Here we're looking for the biaxial strain in the (110) plane that gives GaAlP2 (P-4m2) a band gap of 1.304 eV, within 0.020 eV. The calculations are done with PBEsol in Quantum ESPRESSO. The runs are limited to 0, +1.2, +2.4 and +3.6 %, with nothing in between.

Our first run is at 0 %, and it comes out at 1.460 eV. Too high on the first try, and that was at the end of the range, so there is nothing further in that direction. We go to +2.4 %, which comes out at 1.175 eV. The linear estimate from the last two runs puts the target at about +1.3 %. At +1.2 %, the nearest option, we get 1.310 eV. This is close enough to 1.304 eV, within the tolerance, so the search is done after three runs.